For Si5SnC6 (P3m1), the band gap is to be brought to 0.52 eV within 0.01 eV by choosing the pressure. Runs use PBEsol in VASP 6.6.1. The choice is restricted to 0, 1.5, 3, 4.5 and 6 GPa.

The first run, at 3 GPa, gives 0.57 eV.

That is too high, and one run does not show which way to go. A second run at 6 GPa gives 0.52 eV. The result is within the tolerance. The search is complete after two runs.